At which biaxial strain in the (100) plane does W2MoSi6 (C222) have a maximum zone-centre phonon frequency without LO shift of 393.4 cm⁻¹, within 0.9 cm⁻¹? This is determined with PBE calculations in VASP. Only the following settings are available for runs: 0, +0.8, +1.6 and +2.4 %.

The search begins at 0 %, with a result of 410.2 cm⁻¹. The first run already used a setting at the end of the range, and its value came out too high. That leaves only the settings on one side of it, so the next run uses +0.8 %. It gives 400.0 cm⁻¹.

From a straight line through the last two points, the target lies near +1.32 %. At +1.6 %, the nearest setting, the result is 393.5 cm⁻¹. The target is met within the tolerance, which ends the search.